# Tuning the minimum direct gap of BaTiO3 (cubic perovskite) by isotropic strain

This page records a search for the isotropic strain that brings the minimum direct gap of BaTiO3 (cubic perovskite) to 1.78 eV (tolerance 0.01 eV), using PBEsol as implemented in the unnamed plane-wave code. Results can be obtained at -1.78, -0.36, 0, +3.45 and +4.28 %, but not at intermediate or further settings.

At 0 %, the initial calculation yields 1.89 eV. As the value exceeds the target and the direction is not yet known, the next run is placed at +4.28 %. It gives 1.75 eV.

Fitting a straight line to the two most recent points suggests about +3.36 %. The closest setting that can be used is +3.45 %, where the result is 1.78 eV. The result is within the tolerance, so no further runs are needed. The search required three runs in total.